# Finding the biaxial strain in the plane normal to [001] at which MoS2 (3R-MoS2 type) reaches a chosen shortest interatomic distance

The aim here is to find the biaxial strain in the plane normal to [001] at which the shortest interatomic distance of MoS2 (3R-MoS2 type) reaches 2.374 Å, within 0.001 Å. This is done with calculations using PBE+D3(BJ) in the unnamed plane-wave code. Calculations can only be carried out at the following settings: -4.13, -3.33, -1.86 and 0 %.

The value at 0 %, the first setting tried, is 2.399 Å. Because stretching a crystal usually moves its atoms apart, and the value at this point is too high, it makes sense to move to -1.86 %. This run gave 2.387 Å.

A linear estimate from the last two runs gives about -3.87 %. The next run is therefore made at -4.13 %, the nearest available setting, and gives 2.374 Å. The run at -4.13 % gives 2.374 Å, which is close enough to 2.374 Å. This took three runs.